The task is to determine the biaxial strain in the (11-20) plane at which the density of AlGaBiAs (R3m) reaches 5.84 g/cm³, within 0.01 g/cm³. This is addressed by calculations with PET-OMAD-S in UPET 0.3.1. Calculations are available only at the following settings: -0.5, 0, +0.5 and +1 %.

A first calculation at 0 % yields 5.80 g/cm³.

With the result too low, the next setting is chosen on the side indicated by physics: stretching a crystal usually lowers its density. The run at -0.5 % returns 5.84 g/cm³.

This meets the tolerance, and the search is complete after two runs.